# Screening films with (110) faces for a target ionisation energy

Among 12 films with (110) faces, a crystal with an ionisation energy of 5.28 eV, within 0.10 eV, was sought. Candidates were calculated one after another with PBE in GPAW.

Values of the mean nearest-neighbour distance for all candidates came from earlier calculations and are shown below.

| candidate | crystal structure | film | mean nearest-neighbour distance (Å) |
|---|---|---|---|
| GaCuSe2(110) | I-42d | 8.1 Å | 2.3938 |
| GaAgSe2(110) | I-42d | 6.4 Å | 2.4495 |
| HfSiTe4(110) | Cmc2_1 | 3.8 Å | 2.6338 |
| CsI(110) | CsCl type | 16.5 Å | 3.9993 |
| Al3As2P(110) | – | 12 Å, P at the surface | 2.4139 |
| HfSiO4(110) | F-43m | 5.9 Å | 1.7015 |
| In2Ge2O7(110) | C2/m | 10.6 Å | 1.8564 |
| SiO2(110) | C222_1 | 8.8 Å | 1.6130 |
| NaS2(110) | I-42d | 6.9 Å | 2.3122 |
| Na2LiGaAs2(110) | Cmce | 4.6 Å | 2.6200 |
| YScInN3(110) | – | 10 Å, Y at the surface | 2.2520 |
| BeSiN2(110) | I-42d | 7.2 Å | 1.7066 |

In selecting candidates, I relied on the trend found earlier for films with (110) faces: those with a larger mean nearest-neighbour distance mostly showed a lower ionisation energy. The calculation for Na2LiGaAs2(110), the first candidate, gave 3.83 eV. The result was too low. A candidate with a smaller mean nearest-neighbour distance was therefore chosen, In2Ge2O7(110) at 1.8564 Å, and it gave 7.39 eV. A straight line through the last two results placed the target at a mean nearest-neighbour distance of about 2.3090 Å. Of the remaining candidates, NaS2(110) came nearest, with 2.3122 Å, and gave 5.34 eV. The search therefore ended with this crystal, which came within the tolerance of the target.